We have 12 crystals of space group Pm. We want one with a band gap of 3.50 eV, give or take 0.10 eV. Each candidate is calculated in turn with HSE06 in VASP. The geometries come from an earlier relaxation with PBE. Each candidate's mean atomic mass is known in advance, as follows:

\begin{tabular}{lr}
\hline
candidate & mean atomic mass (u) \\
\hline
ScGa2BAs4 & 61.9 \\
ZnCd3Se2S2 & 78.1 \\
ZrSi3Ge2N8 & 30.9 \\
TiSnPb2O6 & 67.7 \\
Si2Ge3SnN8 & 36.1 \\
Ge3SnTe2SeS & 87.9 \\
Si3Sn2Pb3 & 117.9 \\
Al3GaAs2P2 & 45.3 \\
HfSi5C6 & 32.6 \\
ScBiSb2Te4Se2 & 116.6 \\
Si5SnC6 & 27.6 \\
ScAl2GaN4 & 28.1 \\
\hline
\end{tabular}

The trend holds within crystals of space group Pm. Earlier results link a higher mean atomic mass to a smaller band gap in most cases. So the mean atomic mass guides the choice.

We calculate ZrSi3Ge2N8 first. Its band gap is 3.66 eV. Too high. The next choice is Si2Ge3SnN8, whose mean atomic mass is higher, at 36.1 u. Its result is 3.45 eV. This is the crystal we wanted. No further candidates are needed.